**Searching crystals that contain strontium for a target maximum zone-centre phonon frequency without LO shift**

Among 15 crystals that contain strontium, the crystal with a maximum zone-centre phonon frequency without LO shift of 805.56 cm⁻¹, within 30.00 cm⁻¹, was searched for by calculating candidates individually with PBEsol in VASP 6.6.1.

The table below gives the bulk modulus of every candidate as known from previous calculations.

\begin{tabular}{lr}
\hline
candidate & bulk modulus (GPa) \\
\hline
SrHg (CsCl type) & 33 \\
NaSrSb (half-Heusler) & 26 \\
BaSrO2 (P-6m2) & 83 \\
Sr2BN2Cl (R-3m) & 51 \\
SrZrN2 (R-3m) & 163 \\
SrCa2Te3 (P-3m1) & 39 \\
Sr2PdSe3 (Immm) & 50 \\
SrPbO2 (P4/mmm) & 98 \\
SrHfRu4Si4 (C2/m) & 165 \\
Sr2HfGeO6 (Fm-3m) & 183 \\
Sr2TiSnO6 (Fm-3m) & 170 \\
SrGa2Ag3 (P6/mmm) & 71 \\
SrSc2TiO6 (Imm2) & 132 \\
SrBi3 (Cu3Au type) & 49 \\
Sr2ScNbO6 (Amm2) & 140 \\
\hline
\end{tabular}

Earlier data for crystals that contain strontium suggest that the bulk modulus and the maximum zone-centre phonon frequency without LO shift vary together: where the bulk modulus is higher, the maximum zone-centre phonon frequency without LO shift is mostly higher as well. The choice of candidates followed this pattern.

The search started with SrPbO2, yielding 243.50 cm⁻¹. With the result below the target, the search moved to Sr2TiSnO6, whose bulk modulus is higher at 170 GPa, and obtained 819.33 cm⁻¹. As the value lies within the tolerance, this is the crystal sought, found after two runs.